The aim is to find the biaxial strain in the (0001) plane at which the mean nearest-neighbour distance of LuInPd (P-62m) reaches 2.8427 Å, within 0.0010 Å. Calculations with PET-MAD-S 1.6 in UPET are used to answer this. Runs can be performed at -2, -1, 0, +1 and +2 %, and at no settings in between.

The search begins at 0 %, with a result of 2.8352 Å. At this point the result is too low. It is known that stretching a crystal usually moves its atoms apart. This points the search toward +1 %, where the value is 2.8421 Å. This is within the tolerance of the target, so the search ends here.